At which biaxial strain in its plane does the minimum direct gap of GeSe (single layer) reach 1.49 eV, within 0.02 eV? This is determined by calculations with r2SCAN in VASP 6.6.1. The structures used here were obtained beforehand by relaxation with PBE. No settings other than -3, -1.5, 0, +1.5 and +3 % were considered in the calculations.

At 0 %, the first run yields 1.28 eV. This is too low, and the direction cannot be told from one run, so a second run is made at −3 %, giving 1.10 eV. A straight line through the last two runs reaches the target at about +3.5 %. The nearest available setting is +3 %, which gives 1.49 eV. The deviation from the target is within the tolerance. The search was therefore closed.

The following table lists every run described above, in the order of execution.

```json
[
  {"strain (%)": 0, "minimum direct gap (eV)": 1.28},
  {"strain (%)": -3, "minimum direct gap (eV)": 1.10},
  {"strain (%)": 3, "minimum direct gap (eV)": 1.49}
]
```